The biaxial strain in the (111) plane at which the band gap of ZnS (zinc blende) reaches 3.33 eV, within 0.01 eV, is sought here by calculations with HSE06 in VASP. The geometries used here had been obtained beforehand by relaxation with r2SCAN. The settings considered here are restricted to -0.5, 0, +0.5 and +1 %.

At 0 %, a value of 3.40 eV is obtained.

As the value lies above the target and one run alone does not indicate the trend, +0.5 % is tried next, giving 3.33 eV.

With this value, the target of 3.33 eV is met within the tolerance, so the search was ended after two runs.